We sought which of 11 crystals of space group R-3m has a transverse speed of sound of 2.4 km/s, within 0.1 km/s, calculating the transverse speed of sound one candidate at a time with PET-OMat-S in UPET. Earlier calculations provide the volume per atom for every candidate, as summarized below.

\begin{tabular}{lr}
\hline
candidate & volume per atom (Å³) \\
\hline
LiAsSe2 & 20.8 \\
Zr2Nb2MoC5 & 11.8 \\
Zn2Ni3O5 & 9.7 \\
Li5BrCl4 & 17.8 \\
CdPb3Se2S2 & 26.8 \\
TaNbCN & 11.2 \\
Sc2CN & 12.2 \\
Al3Rh & 15.4 \\
Ta2Nb2WGe5 & 18.1 \\
MnCo3 & 11.4 \\
Lu2BiSb & 29.4 \\
\hline
\end{tabular}

The choice among the candidates is guided by earlier results for crystals of space group R-3m, in which a larger volume per atom mostly came with a lower transverse speed of sound. The search starts with Lu2BiSb, which yields a transverse speed of sound of 1.7 km/s. As the result is too low, CdPb3Se2S2 was taken next because of its smaller volume per atom, 26.8 Å³, and it gives 1.5 km/s. The value for CdPb3Se2S2 departs further from the target, against the expected trend, so the volume per atom is evidently not the only factor. Since the result falls short of the target, we moved to a smaller volume per atom and calculated LiAsSe2 (20.8 Å³), obtaining 2.4 km/s. Since this lies within the tolerance, this crystal is the one that was looked for, and three runs were needed in all.